The share of S replaced by Te at which Zn5CdSe3S3 (Cm) reaches a given volume per atom

To find the share of S replaced by Te at which Zn5CdSe3S3 (Cm) has a volume per atom of 20.889 Å³ (within 0.200 Å³), calculations were run with LDA using VASP 6.6.1. The data set contains runs for 0, 33.3, 66.7 and 100 %, and for no other settings.

Starting at 100 %, the calculation gives 25.266 Å³. The first run used a setting at one end of the available range, and its value came out too high. Only settings on one side of it remain, so the next run uses 33.3 %. It gives 22.349 Å³. The direction was right, but the step was too short. The next run, at 0 %, gives 20.983 Å³. This is within the tolerance, and the search ends after three runs.